**Finding the biaxial strain in the (0001) plane that gives VSnSe4 (P-3m1) its wanted maximum atomic spin moment**

We ask at which biaxial strain in the (0001) plane the maximum atomic spin moment of VSnSe4 (P-3m1) reaches 0.808 μB, within 0.020 μB, and answer this with calculations using LDA in VASP. Before these calculations, the crystal structures had been relaxed with PBE+D3(BJ). Only the settings -3.6, -2.4, -1.2 and 0 % enter the calculations, so the answer must come from among them.

At 0 %, the first calculation yields 1.179 μB. With the first run at the edge of the range and its value too high, every remaining candidate lies on one side. The search turns to −2.4 % and obtains 0.973 μB. The two most recent runs define a straight line that meets the target at about −4.3 %. The run at −3.6 %, the nearest available setting, gives 0.815 μB. This meets the target of 0.808 μB within the tolerance, so no further runs are needed.